**Screening crystals of two elements by density**

Question: which of the 12 crystals of two elements reaches a density of 5.816 g/cm³, within 0.400 g/cm³? It is answered by calculating one candidate at a time with PBEsol in VASP.

The table gives the known mean atomic mass of the candidates:

```
candidate	structure	mean atomic mass (u)
TiGa2	P6/mmm	62
Si5Ge7	R3	54
TaO2	I4_1/amd	71
RhRu3	Pmm2	102
PrO2	I4_1/amd	58
CoPt3	Cu3Au type	161
AlSb	R-3m	74
Pb3O4	P4_2/mbc	98
SiC3	Cm	16
Ta2C	CdI2 type	125
VF2	rutile	30
MnZn2	P4/mmm	62
```

For crystals of two elements, earlier results suggest that a higher mean atomic mass mostly comes with a higher density. The candidates are picked with this in mind. For SiC3, the first candidate, the calculation gives 3.175 g/cm³. Since the value is too low, the search moves to a higher mean atomic mass. The choice is VF2 (30 u), which gives 4.059 g/cm³. A straight line through the last two results puts the target at a mean atomic mass of about 58 u. Of the crystals left, PrO2 comes nearest (58 u) and gives 5.527 g/cm³. Here the crystal meets the target of 5.816 g/cm³, and no further candidates need checking.